PBE calculations in VASP 6.6.1 are used to find at which pressure the lattice parameter a of CsO (Immm) equals 4.40 Å, within 0.01 Å. The accessible settings are limited to 0, 1, 2 and 4 GPa, and no intermediate values can be run.

The search starts at 4 GPa, which gives 4.15 Å. So far the result is too low, and pressure usually shortens the lattice parameters. This points to 2 GPa as the next setting, which yields 4.27 Å. The last two runs, joined by a straight line, put the target near -0.2 GPa. 0 GPa is the closest available setting and gives 4.40 Å. This is within the tolerance of the target, and the search ends.